At what biaxial strain in the (110) plane does the mean nearest-neighbour distance of GeO2 (Fd-3m) come to 1.7346 Å, within 0.0010 Å? Calculations with PET-OMat-S in UPET 0.3.1 will settle this. The calculations are limited to a fixed set of settings, namely -2, -1, 0, +1 and +2 %, and no values in between are available.

The first run, at 0 %, gives 1.7292 Å.

The value so far is too low. Since stretching a crystal usually moves its atoms apart, the next setting should lie on the side this indicates, and so we take +1 %, which gives 1.7343 Å. That lies within the tolerance of the target, so the search ends here.